# Finding the biaxial strain in the (110) plane that gives InSb (zinc blende) the wanted band gap

We look for the biaxial strain in the (110) plane that gives InSb (zinc blende) a band gap of 0.396 eV, within 0.020 eV. Each run is an HSE06 calculation in VASP. The available settings are -1, 0, +1 and +2 %. No other values can be used.

The first run is at 0 %. It gives 0.333 eV. This is too low. One run does not show which way to go. So we make a second run at +2 %. It gives 0.000 eV. The last step went the wrong way. So we try −1 %, on the other side. This gives 0.384 eV. We are close enough to 0.396 eV now, so we stop. In total we made three runs.